This memo reports a search for the share of In replaced by Ga at which In2O3 (R-3c) has a band gap of 2.60 eV, to within 0.09 eV. All runs use HSE06@PBE in GPAW 26.7.0. The crystal structures had been relaxed with PBEsol before these calculations. Only the following settings can be checked: 0, 25, 50, 75 and 100 %.

A first calculation at 75 % returns 3.77 eV. That is too high, and one run does not show which way to go. A second run at 100 % gives 4.41 eV. The next setting comes from a straight line through the last two runs, which hits the target at roughly 29 %. Nearest available is 25 %, with 2.92 eV. On a linear estimate the target lies at about 9 %. Running at the nearest available setting, 0 %, yields 2.65 eV. With 2.65 eV at 0 %, the target is reached in four runs.

Each run discussed so far appears in the following table, listed in the order it was made.

| share replaced (%) | band gap (eV) |
|---|---|
| 75 | 3.77 |
| 100 | 4.41 |
| 25 | 2.92 |
| 0 | 2.65 |